**Searching films that contain arsenic for a wanted electron affinity**

We are looking for a crystal among 10 films that contain arsenic whose electron affinity is 4.6 eV to within 0.1 eV. The electron affinity is calculated for one candidate after another, using PBEsol+D3 in GPAW. Before these calculations, the structures had been relaxed with another method, PBEsol. We begin with what earlier calculations tell us: the band gap of every candidate, shown in the table below.

| candidate | crystal structure | film | band gap (eV) |
|---|---|---|---|
| Al2InAsP2(11-20) | P3m1 | 10.0 Å | 0.922 |
| Ga3AsP2(11-20) | P3m1 | 5.8 Å | 0.262 |
| AlAs(10-10) | – | 14 Å, As at the surface | 1.404 |
| Al2BAs2P(010) | – | 11 Å, P at the surface | 0.579 |
| AlGa2In3As3P3(010) | Cm | 12.2 Å | 0.990 |
| AlGaInAs3(100) | Imm2 | 8.2 Å | 0.910 |
| Ga3SbAsP(11-20) | P3m1 | 6.1 Å | 0.191 |
| Ga5As3P2(010) | Cm | 3.9 Å | 1.639 |
| BAs(110) | zinc blende | 8.5 Å | 0.447 |
| Al4As3P(10-10) | – | 14 Å, P at the surface | 1.508 |

To choose among the candidates, we relied on a trend seen in earlier results for films that contain arsenic: a larger band gap mostly goes with a smaller electron affinity.

We start with Ga5As3P2(010). Its electron affinity is 3.7 eV. We need to bring the value up, so the next crystal should have a smaller band gap. We pick Al2BAs2P(010) (0.579 eV) and get 4.1 eV. The result is below the target. Following the rule of thumb, we turn to a smaller band gap and try Ga3SbAsP(11-20) (0.191 eV), which gives 4.8 eV. A linear estimate from the last two results points to a band gap of roughly 0.302 eV. Among the crystals not yet calculated, Ga3AsP2(11-20) is nearest at 0.262 eV, and we obtain 5.0 eV. Against the rule of thumb, Ga3AsP2(11-20) takes us further from the target. The band gap is clearly not the whole story, but the search goes on. Since we are above the target, we look for a larger band gap. For BAs(110) it is 0.447 eV, and the result is 4.6 eV. With this result the crystal meets the requirement, and the search stops.